The question here is which of the 17 crystals that contain silicon comes to a minimum direct gap of 1.67 eV, to within 0.10 eV. Calculations are done one candidate at a time, with PBEsol in VASP 6.6.1.

Earlier calculations give the following values of formation energy for the candidates:

| candidate | structure | formation energy (eV/atom) |
|---|---|---|
| Cd2SiGeO6 | R-3 | -1.73 |
| Zr2HfSiO8 | Pm | -3.25 |
| ZnSiO3 | R-3c | -1.99 |
| Si3SnC4 | Cm | 0.09 |
| Ag2HgSiTe3S | Cm | -0.13 |
| SiGe9 | I-4m2 | 0.01 |
| SiO2 | Ama2 | -2.89 |
| Si2SnN4 | Imma | -0.54 |
| Si4SnC5 | I-4m2 | 0.01 |
| Si3Ge2PbN8 | Pm | -0.44 |
| Ag2SiPbO4 | P-6m2 | -0.85 |
| Zr3SiO8 | Pmm2 | -3.16 |
| Mg2SiSnP4 | I-4 | -0.35 |
| CdAg2SiSe2S2 | C2 | -0.38 |
| ZrSiGe2O8 | Pmmm | -2.30 |
| ZrNb2Si3O12 | P1 | -2.76 |
| Mg4SiGeO8 | F-43m | -2.66 |

Earlier work on crystals that contain silicon suggests that their formation energies and minimum direct gaps mostly move in opposite directions, a higher formation energy going with a smaller minimum direct gap. That guided the selection here.

1. The search begins with Si3Ge2PbN8, whose minimum direct gap comes out at 1.47 eV.
2. As the result falls short of the target, the next candidate has a lower formation energy. Si2SnN4 (-0.54 eV/atom) yields 1.68 eV.

This crystal meets the target within the tolerance, and the search finished after two runs.